For 16 crystals that contain oxygen, r2SCAN-L calculations in VASP determine the effective electron mass one crystal at a time until one matches 0.40 mₑ within 0.04 mₑ.

Each candidate already has a band gap from earlier calculations. The table collects these values.

\begin{tabular}{lr}
\hline
candidate & band gap (eV) \\
\hline
BeO (P4\_2/mnm) & 7.63 \\
SbNO (I2\_12\_12\_1) & 1.20 \\
Sc2CdO4 (R3m) & 2.40 \\
AsNO (I2\_12\_12\_1) & 2.30 \\
Sc2ZnO4 (R3m) & 2.93 \\
In2Ge2O7 (C2/m) & 2.24 \\
MgSc2O4 (R3m) & 3.03 \\
Li3BiO4 (I-42m) & 1.49 \\
Ge3Se4O2 (P1) & 1.43 \\
LiAlC2O6 (R-3) & 4.93 \\
Mg2GeSnO6 (C2/m) & 2.64 \\
CuScO2 (R-3m) & 2.37 \\
SnSiO4 (P6\_3) & 3.28 \\
Ti2SiGeO8 (I-4m2) & 2.74 \\
Si3SnO8 (P3) & 3.67 \\
SiSn3O8 (P3) & 2.50 \\
\hline
\end{tabular}

The search draws on a trend from earlier results: crystals that contain oxygen with a larger band gap mostly have a larger effective electron mass. The search begins with Li3BiO4, which gives 0.52 mₑ. Too high, so we choose Ge3Se4O2, whose band gap is smaller at 1.43 eV. Its result is 0.40 mₑ. With this result inside the tolerance, the search is complete.